Target band gap: a search through crystals of space group Pmn2_1

Task: find which of 9 crystals of space group Pmn2_1 had a band gap of 4.658 eV, within 0.090 eV. The band gap was calculated with GLLB-SC in GPAW, one candidate at a time. The calculations started from structures already relaxed with r2SCAN. Known beforehand, the mean atomic mass of each candidate is listed below.

| candidate | mean atomic mass (u) |
|---|---|
| Al2AsP | 40 |
| GaAlN2 | 31 |
| Mg2ZnCdHg2Te6 | 116 |
| AlInP2 | 51 |
| Zn3MoN4 | 44 |
| Cd2TeS | 96 |
| Zn2SeS | 60 |
| Si3Sn | 51 |
| Cd2SeS | 84 |

For crystals of space group Pmn2_1, earlier results showed mean atomic mass and band gap moving in opposite directions: where the mean atomic mass was higher, the band gap was mostly smaller. The candidates were chosen accordingly.

A first calculation on Al2AsP gave a band gap of 2.919 eV. Since the value was too low, the next candidate needed a lower mean atomic mass. GaAlN2, at 31 u, was run and gave 4.646 eV. Its result lay within the tolerance, so this was the crystal looked for. The search ended after two runs.